**TaIrTe4 (Pmn2_1): volume per atom against biaxial strain in the (001) plane**

At which biaxial strain in the (001) plane does the volume per atom of TaIrTe4 (Pmn2_1) come to 24.7 Å³? The answer is found by calculations with PBE+D3(BJ) in VASP 6.6.1. A deviation of up to 0.1 Å³ is accepted. The available settings are limited to -2, -1, 0, +1 and +2 %.

Run one uses 0 %. It yields 25.3 Å³. The current value is too high. It is known that stretching a crystal usually gives it more volume. The search therefore moves to -1 %, which gives 25.0 Å³.

A straight line through the last two runs reaches the target at about -2.0 %. The nearest available setting is -2 %. The run at -2 % gives 24.7 Å³. The run at -2 % gives 24.7 Å³. This meets the target of 24.7 Å³. The search took three runs.